# Searching crystals that contain oxygen for a target mean nearest-neighbour distance

One candidate at a time, calculations with PET-OMat-S in UPET determine the mean nearest-neighbour distance until one of 9 crystals that contain oxygen gives 2.0329 Å within 0.0100 Å. The candidates and their known mean atomic masses are as follows.

| candidate | mean atomic mass (u) |
|---|---|
| FeAgO2 (Cmcm) | 48.93 |
| Ba2TaBiO6 (Fm-3m) | 76.06 |
| Ga2CO (P3m1) | 41.86 |
| MgSiO3 (C2/c) | 20.08 |
| Zr2HfTiO8 (I-42m) | 44.73 |
| Ga2O3 (Pbcn) | 37.49 |
| MgZn2O3 (Cmc2_1) | 33.84 |
| YCd4SbO4 (P4/mmm) | 72.43 |
| TiTa2CrO8 (Imm2) | 49.15 |

Earlier results for crystals that contain oxygen show that those with a higher mean atomic mass mostly have a larger mean nearest-neighbour distance. This guides the choice of candidates.

The first result, for Ga2O3, is 1.9642 Å.

Since the value lies below the target, the search picks Zr2HfTiO8, whose mean atomic mass of 44.73 u is higher. It gives 1.9909 Å.

The value is too low, so TiTa2CrO8, with a higher mean atomic mass of 49.15 u, comes next and gives 1.9915 Å.

The result falls short of the target. The search moves to a higher mean atomic mass and takes YCd4SbO4 (72.43 u), which gives 2.3492 Å.

After four runs, the search stops with no crystal found. The results and the guiding rule give the wanted crystal a mean atomic mass between 49.15 u and 72.43 u, yet none of the untried candidates lies there. TiTa2CrO8 comes closest, with 1.9915 Å.